The aim was to find the pressure for which the volume per atom of AlN (wurtzite) equals 10.29 Å³ within 0.01 Å³. All runs used MEAM in LAMMPS 22 Jul 2025. Calculations are available only at the following settings: 0, 1.5, 3, 4.5 and 6 GPa.

An initial calculation at 0 GPa yields 10.44 Å³. It is known that pressure lowers the volume per atom. As the value so far was too high, the search moved to 3 GPa, where the result was 10.31 Å³.

The direction was correct but the step too small, and a further run at 4.5 GPa yields 10.25 Å³. Neither 3 GPa nor 4.5 GPa, although adjacent and bracketing the target of 10.29 Å³, yields a result within the tolerance. The closest is obtained with 3 GPa, at 10.31 Å³. A linear estimate between the two results gives about 3.5 GPa for the point at which the target would be met.